Screening of crystals of space group I4mm that contain tellurium for a set formation energy

Which of 11 crystals of space group I4mm that contain tellurium has a formation energy of −0.280 eV/atom, within 0.010 eV/atom? The formation energy is calculated with PET-OMat-S in UPET 0.3.1, one candidate at a time.

Each candidate's mean nearest-neighbour distance, known from earlier calculations, is given in the following table.

| candidate | mean nearest-neighbour distance (Å) |
|---|---|
| Ge4PbTe3Se2 | 2.78 |
| HgPb2Te2Se | 3.05 |
| CdPb2Te2Se | 3.04 |
| Ge4SnTe2S3 | 2.65 |
| Ni6SbTe2 | 2.55 |
| ZnPb2Te2Se | 2.87 |
| SnPb4Te2S3 | 2.96 |
| Ge4SnTe3Se2 | 2.75 |
| MnGe4Te3Se2 | 2.74 |
| Cd4SnTe2S3 | 2.69 |
| MgPb2Te2Se | 2.97 |

In earlier results for crystals of space group I4mm that contain tellurium, crystals with a larger mean nearest-neighbour distance mostly show a lower formation energy, and the candidates are chosen accordingly. For the first candidate, Ge4SnTe3Se2, the result is −0.140 eV/atom. Since the result is too high, SnPb4Te2S3 is chosen for its larger mean nearest-neighbour distance (2.96 Å). It gives −0.437 eV/atom. Using a straight line through the last two results, the target mean nearest-neighbour distance is about 2.85 Å. Among the remaining candidates ZnPb2Te2Se is closest, at 2.87 Å, and yields −0.330 eV/atom. The last two results, joined by a straight line, suggest a mean nearest-neighbour distance near 2.83 Å. Next is Ge4PbTe3Se2 (2.78 Å), the closest remaining, with −0.156 eV/atom. The search ends without a match. Based on the results so far and the rule guiding the search, the wanted crystal should have a mean nearest-neighbour distance between 2.78 Å and 2.87 Å, but none of the untried candidates falls in that range. The closest result was that of ZnPb2Te2Se, at −0.330 eV/atom.